At which biaxial strain in the (100) plane does the mean nearest-neighbour distance of CdSiAs2 (I-42d) reach 2.428 Å, within 0.001 Å? HSE06 calculations in the unnamed code are used to find out. Runs are available only at -1, 0, +1 and +2 %.

The first run, at +1 %, gives 2.444 Å. The result so far is too high. Since stretching a crystal usually moves its atoms apart, the next run uses 0 %, which gives 2.437 Å. From the last two runs, a straight line places the target at roughly -1.3 %, so the nearest available setting, -1 %, is run next and gives 2.428 Å. The search is complete after three runs, since this value is within the tolerance.